Search among crystals that contain calcium for a given volume per atom

Which of 12 crystals that contain calcium has a volume per atom of 22.481 Å³ within 0.600 Å³? Volume per atom is calculated one candidate at a time with PBEsol+D3(BJ) in SIESTA 5.4.2. Candidates and their known mean atomic mass:

```
candidate         mean atomic mass (u)
CaSe (rock salt)                  59.5
Ca2TeSe (P4/mmm)                  71.7
CaTe (rock salt)                  83.8
CaMg2As2 (P-3m1)                  47.7
Ca2ZnN2 (I4/mmm)                  34.7
CaCdS2O8 (Amm2)                   28.7
Ca3As2O8 (R-3m)                   30.6
Ca2MgO3 (P-3m1)                   25.4
BaCaC2O6 (R-3m)                   29.7
CaMgS2 (P4/mmm)                   32.1
Ca4TeSe3 (Pm-3m)                  65.6
CaSi6N8 (Imm2)                    21.4
```

Among crystals that contain calcium, those with a higher mean atomic mass have mostly had a larger volume per atom in earlier results, which guides the search.

Candidate 1 is CaSi6N8, with a volume per atom of 11.480 Å³. Below the target, so a higher mean atomic mass is tried next. CaMg2As2, at 47.7 u, gives 22.203 Å³. Close enough to 22.481 Å³, so this is the crystal sought.